# The mean nearest-neighbour distance of crystals that contain silicon: selecting a candidate with a desired value

The search covers 13 crystals that contain silicon, of which one with a mean nearest-neighbour distance of 2.2904 Å, to within 0.0300 Å, is required. Each candidate is calculated individually with SevenNet-l3i5 in SevenNet 0.13.0.

The following table lists the candidates together with their known mean atomic mass.

\begin{tabular}{lr}
\hline
candidate & mean atomic mass (u) \\
\hline
CoSi (CsCl type) & 43.51 \\
Ag2SiSe3 (Cmc2\_1) & 80.12 \\
Si2Ge3Sn (I-4m2) & 65.46 \\
Co2Si (antifluorite) & 48.65 \\
In2SiSnO7 (Cm) & 44.40 \\
SnSiO4 (I-4) & 35.13 \\
SiGe (wurtzite) & 50.36 \\
ZnAg2SiS4 (Pmn2\_1) & 54.68 \\
Si4Ge3C (P-43m) & 42.78 \\
BeSiP2 (R3m) & 24.76 \\
Pd3IrSi4 (P4mm) & 77.98 \\
TiSi3SnC3 (P3m1) & 35.86 \\
SiCO4 (P321) & 17.35 \\
\hline
\end{tabular}

Among crystals that contain silicon, a higher mean atomic mass has in earlier results mostly gone together with a larger mean nearest-neighbour distance. The search draws on this tendency. For Si2Ge3Sn, the first candidate, the calculation yields 2.4691 Å. The result lies above the target. A candidate with a lower mean atomic mass is therefore selected, namely ZnAg2SiS4, at 54.68 u, and its calculation yields 2.2705 Å. The result matches the target of 2.2904 Å, so this crystal is the one sought.